This search runs through 14 films that contain indium one by one. It stops at a surface energy of 0.61 J/m², within 0.04 J/m². All calculations use PET-OMAD-S in UPET.

Each candidate has a mean nearest-neighbour distance from earlier calculations. These are listed below.

```
candidate,crystal structure,film,mean nearest-neighbour distance (Å)
GaInP2(11-20),P3m1,4.0 Å,2.345
Sc3InN4(110),P4/mmm,6.8 Å,2.198
Ga3In2As5(11-20),R3m,4.1 Å,2.453
Ga3In2As4P(11-20),R3m,4.1 Å,2.424
InAu(110),P4/mmm,13.0 Å,2.886
V2In(110),I4/mmm,8.9 Å,2.430
ScGa2InN4(11-20),P3m1,5.0 Å,1.947
InAs(110),zinc blende,10.7 Å,2.623
Al3In2P5(11-20),R3m,6.0 Å,2.394
Ga2InAsP2(010),Imm2,12.0 Å,2.397
Li3In(100),I4/mmm,6.3 Å,2.823
GaInAs2(11-20),R3m,8.4 Å,2.509
AlGa2In2P5(11-20),R3m,6.0 Å,2.392
AlInP2(11-20),R3m,4.1 Å,2.354
```

Earlier results for films that contain indium show a trend. Those with a larger mean nearest-neighbour distance mostly have a lower surface energy. This guides the choice.

1. The first candidate is V2In(110). Its surface energy comes out at 1.72 J/m².
2. Too high. InAu(110), with a larger mean nearest-neighbour distance of 2.886 Å, comes next. It yields 0.46 J/m².
3. The linear estimate calls for a mean nearest-neighbour distance near 2.832 Å. The closest remaining candidate is Li3In(100), with 2.823 Å. The result is 0.60 J/m².

This crystal fits the requirement. No further candidates are needed.